Task: which of 8 crystals that contain zinc has a band gap of 2.671 eV, within 0.040 eV? We calculate the band gap with PBE0@PBE in GPAW, one candidate at a time. Before these calculations, the structures were relaxed with a different method, PBEsol.

The table below lists the known mean atomic mass of each candidate.

| candidate | structure | mean atomic mass (u) |
|---|---|---|
| ZnO | zinc blende | 40.7 |
| ZnO | rock salt | 40.7 |
| ZnSnO3 | R32 | 46.4 |
| ZnAl2Ga2CdO8 | Imm2 | 35.7 |
| ZnSnN2 | Pna2_1 | 53.0 |
| Zn4Te2SeS | Pm | 78.5 |
| ZnCdSiTe4 | Ama2 | 102.3 |
| MgZn2CdS4 | P3m1 | 49.5 |

This rule holds for crystals that contain zinc in earlier results: if the mean atomic mass is higher, the band gap is mostly smaller. It guides the search. The first candidate is ZnO (zinc blende). The calculation gives 3.207 eV. The value is above the target. So the next crystal should have a higher mean atomic mass. MgZn2CdS4 has 49.5 u, and it gives 3.483 eV. Against the rule of thumb, MgZn2CdS4 moves us away from the target. The mean atomic mass is clearly not all that counts. The search continues. Because the result is too high, we choose Zn4Te2SeS next, whose mean atomic mass of 78.5 u is higher. Its value is 2.794 eV. This is too high. So we pick a crystal with a higher mean atomic mass: ZnCdSiTe4, with 102.3 u. It gives 2.677 eV. This matches the target of 2.671 eV. The search ends here.